We searched among 10 crystals that contain phosphorus for one with an effective electron mass of 0.51 mₑ, within 0.02 mₑ, calculating the effective electron mass of one candidate at a time with PBE in VASP 6.6.1.

Each candidate's band gap had been calculated earlier. The values were as follows.

| candidate | structure | band gap (eV) |
|---|---|---|
| Li2TaPO6 | P4/m | 1.838 |
| GaB4P5 | Cm | 0.496 |
| Al5As4P | R3m | 1.431 |
| AlIn3P4 | P-43m | 1.066 |
| B4Sb2AsP | Pm | 0.518 |
| Sc2P3H3O9 | P6_3/m | 4.633 |
| GaIn2P3 | Cmc2_1 | 0.807 |
| Zn2GeP2Br2 | C2 | 0.631 |
| K2PH4N | Pm | 2.075 |
| AlGaBP3 | C222_1 | 1.231 |

The choice was guided by earlier results for crystals that contain phosphorus: among them, a larger band gap mostly came with a larger effective electron mass.

1. We began with Sc2P3H3O9 and obtained 1.97 mₑ.
2. The last value exceeded the target, so AlGaBP3, with its smaller band gap of 1.231 eV, was calculated next, giving 0.34 mₑ.
3. The linear estimate from the last two runs was a band gap of about 1.586 eV. Among the crystals left, Al5As4P, at 1.431 eV, was nearest, and its calculation gave 0.33 mₑ.
4. Contrary to the rule of thumb, the value for Al5As4P lay further from the target, which showed that band gap alone did not decide the outcome. We continued. Since the value was below the target, the search moved to a larger band gap with Li2TaPO6, at 1.838 eV, which gave 0.51 mₑ.

With the value inside the tolerance around the target of 0.51 mₑ, this crystal was the answer, found after four runs.